We're looking through 15 films with (100) faces that contain sulfur for an electron affinity of 3.049 eV, with a tolerance of 0.070 eV. The electron affinity of each candidate is calculated with r2SCAN in the unnamed plane-wave code as we go.

The table below lists the band gap of each candidate, known from earlier calculations.

| candidate | crystal structure | film | band gap (eV) |
|---|---|---|---|
| Bi2SO2(100) | Pnnm | 5.7 Å | 1.50 |
| NaLuSeS(100) | I4_1md | 11.2 Å | 2.64 |
| SrS3(100) | Aea2 | 6.7 Å | 1.47 |
| Mg2ZnCd2S5(100) | Imm2 | 4.0 Å | 3.01 |
| SrCu2SiS4(100) | I-42m | 15.3 Å | 1.70 |
| BeAg2SnS4(100) | I-4 | 14.1 Å | 1.69 |
| Ag2S3(100) | Fdd2 | 6.0 Å | 1.10 |
| ThSO(100) | P4/nmm | 9.8 Å | 2.32 |
| KAgSb2S4(100) | C2 | 10.2 Å | 1.69 |
| AgSbS(100) | Pnma | 18.5 Å | 0.43 |
| Mg2InCuS4(100) | I-42m | 14.0 Å | 1.42 |
| Ag2GeTeS2(100) | Imm2 | 4.1 Å | 1.67 |
| GaAg2BS4(100) | I-4 | 11.0 Å | 1.45 |
| Cd3Hg2SeS4(100) | I-4m2 | 6.3 Å | 1.32 |
| CuAsS(100) | Pnma | 11.3 Å | 0.31 |

We can lean on earlier results here. For films with (100) faces that contain sulfur, a larger band gap mostly comes with a smaller electron affinity. The first candidate is SrS3(100), and it gives 3.433 eV. That is too high, so a crystal with a larger band gap comes next: SrCu2SiS4(100), with a band gap of 1.70 eV. It gives 3.182 eV. The value is too high. A crystal with a larger band gap is taken next, ThSO(100) (2.32 eV), and gives 2.792 eV. Between 1.70 eV and 2.32 eV: that's the band gap the wanted crystal should have, judging by the results and the rule we followed. Unfortunately, none of the untried candidates has a band gap in that interval, so there's nothing left to pick. Of the three runs we made, the one that got nearest was for SrCu2SiS4(100), at 3.182 eV.